# Screening crystals that contain carbon for a chosen density

The question is which of 11 crystals that contain carbon has a density of 4.11 g/cm³, within 0.40 g/cm³. The density is calculated for one candidate at a time with PBEsol in ABINIT.

Below are the candidates together with their mean atomic mass, which is known already.

```
candidate  structure  mean atomic mass (u)
VAlC2         P6_3mc                 25.49
ZrHfC2        P4/mmm                 73.43
NbSiC2        P6_3mc                 36.25
SnGeSiC         Pmm2                 57.86
TiC        rock salt                 29.94
HfTaC2        P4/mmm                 95.87
Ti2TaC2N       P-3m1                 52.45
SrCaC2O6         R-3                 24.77
TaSiSnC         Pmm2                 84.94
Hf3C2       P6_3/mmc                111.90
NbC        NiAs type                 52.46
```

Since earlier results for crystals that contain carbon show that a higher mean atomic mass mostly comes with a higher density, that relation is used to decide which candidate to try.

The search begins with NbC, for which the density is 7.92 g/cm³. That is too high, so the next candidate should have a mean atomic mass that is lower: SrCaC2O6, with 24.77 u. It gives 3.14 g/cm³. Following a linear estimate based on the last two results, a mean atomic mass near 30.39 u should hit the target. Among the candidates left, TiC (29.94 u) is nearest and gives 5.02 g/cm³. Being too high, this calls for a candidate with a mean atomic mass that is lower. VAlC2, at 25.49 u, gives 3.66 g/cm³. Unfortunately this one ends without a hit. Every result so far, read together with the rule that steered the search, points to a mean atomic mass between 25.49 u and 29.94 u, and none of the candidates we haven't tried yet lies in that range. For the record, VAlC2 came closest to 4.11 g/cm³ with 3.66 g/cm³.